The search covers 9 crystals that contain phosphorus for a density of states near the Fermi level of 0.33 states/eV per atom ± 0.01 states/eV per atom. Each candidate is calculated separately with r2SCAN+rVV10 in VASP 6.6.1. The calculations used structures previously relaxed with r2SCAN+D3(BJ).

Each candidate's mean atomic mass is known in advance:

```json
[
  {"candidate": "VP2S6 (R3)", "mean atomic mass (u)": 33.9},
  {"candidate": "GaB3P2N2 (Cm)", "mean atomic mass (u)": 24.0},
  {"candidate": "WP2 (I4/mmm)", "mean atomic mass (u)": 81.9},
  {"candidate": "AlB3P2N2 (Cm)", "mean atomic mass (u)": 18.7},
  {"candidate": "InB2PN2 (P3m1)", "mean atomic mass (u)": 32.6},
  {"candidate": "InB3P2N2 (Cm)", "mean atomic mass (u)": 29.7},
  {"candidate": "SiGeP2Cl2 (Pmm2)", "mean atomic mass (u)": 38.9},
  {"candidate": "InB3PN3 (P3m1)", "mean atomic mass (u)": 27.5},
  {"candidate": "Ti2PTe2 (R-3m)", "mean atomic mass (u)": 76.4}
]
```

The choice is guided by earlier results for crystals that contain phosphorus: where the mean atomic mass is higher, the density of states near the Fermi level is mostly higher as well.

Starting with AlB3P2N2, the calculated density of states near the Fermi level is 0.16 states/eV per atom.

VP2S6 follows, chosen for its higher mean atomic mass of 33.9 u. Result: 0.33 states/eV per atom.

This is close enough to 0.33 states/eV per atom. The crystal sought has been found after two runs.